At which strain along [100] under uniaxial stress does the density of CaMnBi2 (I4/mmm) reach 8.125 g/cm³, within 0.006 g/cm³? Calculations with PBEsol in VASP 6.6.1 are used to find out. Runs can be done only at 0, +1.5, +3 and +4.5 %, and at no other settings.

At 0 %, the first result is 8.168 g/cm³. The current value is too high. It is known that stretching a crystal usually lowers its density, so +3 % is the sensible next setting. It gives 8.086 g/cm³.

By a linear estimate from the last two points, the target sits at about +1.6 %. The run at +1.5 %, the closest available, gives 8.127 g/cm³. That is within tolerance of the target, so the search stops here after three runs.